The density of Ga3Ni5 (Cmmm) depends on the strain along [001] under uniaxial stress. Which strain along [001] under uniaxial stress gives 9.087 g/cm³, within 0.005 g/cm³? r2SCAN calculations in VASP are used to find out. Runs are available only at -2, -1, 0, +1 and +2 %.

The search starts at −2 %. The result is 9.105 g/cm³. The value so far is too high. Since stretching a crystal usually lowers its density, the next setting is −1 %. It gives 9.084 g/cm³.

This is within the tolerance. The search ends. Interpolating between the runs gives about −1.14 % for exactly 9.087 g/cm³.